Among 11 crystals of three elements, we searched for one with a volume per atom of 15.060 Å³, within 0.600 Å³, calculating the volume per atom with optB88-vdW in SIESTA for one candidate at a time. The previously known mean atomic mass of the candidates is tabulated below.

```
candidate          mean atomic mass (u)
LaVO4 (I4_1/amd)                  42.31
NbWTe4 (P-6m2)                   131.19
Li2GaIr (F-43m)                   68.96
NiRu3Si8 (Pm-3m)                  48.88
GeBi4Te7 (P-3m1)                 150.15
Ni2PdSn (Heusler)                 85.63
Cu3SbS4 (I-42m)                   55.08
InB3N4 (Imm2)                     25.41
In4AsP3 (Amm2)                    78.39
GaAs3N4 (P3m1)                    43.81
ZnIn2S4 (P6_3mc)                  60.47
```

Previous results on crystals of three elements showed the mean atomic mass and the volume per atom mostly rising together, those with a higher mean atomic mass having a larger volume per atom. This guided the search.

1. We began with InB3N4, which gave 11.428 Å³.
2. The value lay below the target, and the search moved to a higher mean atomic mass. The candidate GaAs3N4, with a mean atomic mass of 43.81 u, gave 16.296 Å³.
3. A straight line through the last two results placed the target at a mean atomic mass of about 39.14 u. Of the remaining candidates, LaVO4 came closest, with 42.31 u, and gave 15.466 Å³.

This crystal was therefore identified as the one sought, and the search ended after three runs.